**Locating the biaxial strain in the (001) plane that yields the required density in SrLi2Ga2 (I4/mmm)**

To find the biaxial strain in the (001) plane giving SrLi2Ga2 (I4/mmm) a density of 3.642 g/cm³ (tolerance 0.008 g/cm³), a series of PBEsol calculations was carried out in GPAW 26.7.0. Runs can be carried out at 0, +1, +2 and +3 %, and nowhere in between.

A first run at 0 % yields 3.696 g/cm³. At this stage the result is too high. It is known that stretching a crystal usually lowers its density, so the search moved to +2 %, which gave 3.595 g/cm³. On a linear estimate from the two latest runs, the target lies near +1.1 %. The nearest setting is +1 %, giving 3.646 g/cm³. As this is within the tolerance around the target, the search ends.